# Which of the crystals that contain silicon has the wanted formation energy

Which of 10 crystals that contain silicon has a formation energy of -0.7746 eV/atom, within 0.0900 eV/atom? We calculate the formation energy one candidate at a time with PBEsol in Quantum ESPRESSO. The table lists the mean nearest-neighbour distance of each candidate from earlier calculations.

```
candidate   structure  mean nearest-neighbour distance (Å)
Al2SiO5          Cmcm                               1.7836
AlSiP            P3m1                               2.3331
Hf2VRu3Si3       Amm2                               2.4966
Ta2NbSi6         C222                               2.5646
Na2Si2O5       I4_1/a                               1.7762
Pd3Pt3Si2        Pmmm                               2.6947
ZrTiSiGe           Pm                               2.5729
Si3Sb4         P6_3/m                               2.6193
PtSi        CsCl type                               2.6346
Si2GeSnO8          P2                               1.7956
```

We use a trend from earlier results for crystals that contain silicon: where the mean nearest-neighbour distance is larger, the formation energy is mostly higher.

1. We start with Ta2NbSi6, which gives -0.6090 eV/atom.
2. The value is above the target. We move to a smaller mean nearest-neighbour distance and try Hf2VRu3Si3 (2.4966 Å), which gives -0.8133 eV/atom.

The result meets the target of -0.7746 eV/atom, so this is our crystal.